**The maximum zone-centre phonon frequency without LO shift across crystals of two elements and the search for a desired value**

Among 14 crystals of two elements, we seek one whose maximum zone-centre phonon frequency without LO shift is 436 cm⁻¹ within 10 cm⁻¹, calculating candidates one by one with PET-OMAD-S in UPET 0.3.1.

For each candidate the mean nearest-neighbour distance has been computed before, and the results are set out here.

| candidate | structure | mean nearest-neighbour distance (Å) |
|---|---|---|
| Al7Sn | P4/mmm | 2.85 |
| TiAl | I4_1/amd | 2.71 |
| Mg3Ag13 | P4mm | 2.87 |
| Si3Pb | Fmm2 | 2.43 |
| Nb3Al8 | C2/m | 2.70 |
| ZrNi | Cmcm | 2.62 |
| PbBi | R-3m | 3.20 |
| Au8S | F-43m | 2.59 |
| LiPt5 | P6/mmm | 2.69 |
| CuRh3 | P-6m2 | 2.63 |
| ZrHf | WC type | 3.12 |
| Al3Cu2 | P-3m1 | 2.46 |
| BP | zinc blende | 1.96 |
| TaPd | P4/mmm | 2.79 |

Earlier results for crystals of two elements show that those with a larger mean nearest-neighbour distance mostly have a lower maximum zone-centre phonon frequency without LO shift, and this guides the choice of candidate.

The calculation for LiPt5, the first candidate, yields 262 cm⁻¹. The value lies below the target, and Si3Pb, whose mean nearest-neighbour distance of 2.43 Å is smaller, is tried next. The result is 442 cm⁻¹. This is the crystal that was sought, and the search ends after two runs.